Tuning the volume per atom of TiNiSi4 (R-3m) by strain along [1-100] under uniaxial stress

At which strain along [1-100] under uniaxial stress does the volume per atom of TiNiSi4 (R-3m) come to 14.205 Å³, within 0.010 Å³? We answer this with PBEsol calculations in VASP 6.6.1. Calculations are available only at -4.5, -3, -1.5 and 0 %.

The calculation at 0 %, the starting point, gives 14.450 Å³. It is known that stretching a crystal usually gives it more volume. As the result was too high, the search moved to -1.5 % and obtained 14.366 Å³. The linear estimate from the last two runs places the target near -4.4 %. We run at -4.5 %, the closest available setting, and obtain 14.205 Å³. This result lies within the tolerance, which ends the search after three runs.